The task is to find the share of As replaced by Sb at which the lattice parameter a of SnAs (rock salt) reaches 5.82 Å, within 0.02 Å, using PET-OMAD-S calculations in UPET 0.3.1. The available settings were limited to 0, 25, 50, 75 and 100 %.

With the setting at 0 %, the first result is 5.71 Å.

Starting at the edge of the range produced a result that was too low. The search therefore continues on the one remaining side with 25 %, for which the calculation gives 5.81 Å. This meets the target of 5.82 Å: at 25 %, the value is 5.81 Å, after two runs.